The question here concerns Ge5SnN8 (Pm): for what share of Ge replaced by Si is its effective electron mass equal to 0.32 mₑ, within 0.01 mₑ? I address it with r2SCAN, as implemented in GPAW. The available data are limited to the settings 40, 60, 80 and 100 %.

The run at 80 %, with which I began, gives 0.46 mₑ. The result exceeds the target. To learn which way to proceed, I ran a second calculation at 40 %, with the result 0.32 mₑ. This meets the target of 0.32 mₑ within the tolerance, which concludes the search.